Calculations with PW91 in SIESTA are made one candidate at a time to find which of 10 films with (100) faces has a work function of 4.79 eV, within 0.04 eV.

The mean nearest-neighbour distance of each candidate is known from earlier calculations and is listed below.

| candidate | crystal structure | film | mean nearest-neighbour distance (Å) |
|---|---|---|---|
| HfTiN(100) | Pmn2_1 | 4.7 Å | 2.03 |
| Ni3Mo(100) | Pmmn | 6.4 Å | 2.49 |
| Al2CuAg(100) | Imm2 | 8.7 Å | 2.61 |
| LaCuSbO(100) | P4/nmm | 4.1 Å | 2.42 |
| TiPdSi2(100) | Pmn2_1 | 7.8 Å | 2.51 |
| TiW4(100) | C2/m | 12.8 Å | 2.64 |
| CuAu3Sn4(100) | C2/m | 5.5 Å | 2.72 |
| SnSb(100) | P4/mmm | 9.3 Å | 3.03 |
| MnO2(100) | rutile | 8.9 Å | 1.85 |
| Li2NiAuO4(100) | I-4m2 | 8.6 Å | 1.99 |

In earlier results for films with (100) faces, the work function is mostly smaller when the mean nearest-neighbour distance is larger. This relation is used to select the next candidate.

The first candidate is SnSb(100), with a calculated work function of 4.11 eV.

The result is too low. The next candidate, TiW4(100), has a smaller mean nearest-neighbour distance (2.64 Å) and gives 3.98 eV.

Against the rule of thumb, TiW4(100) moved the result away from the target. The mean nearest-neighbour distance is therefore not the only factor, and the search goes on. With the result too low, the search turns to a smaller mean nearest-neighbour distance. Ni3Mo(100), with 2.49 Å, gives 4.78 eV.

Ni3Mo(100) meets the target with 4.78 eV, after three runs.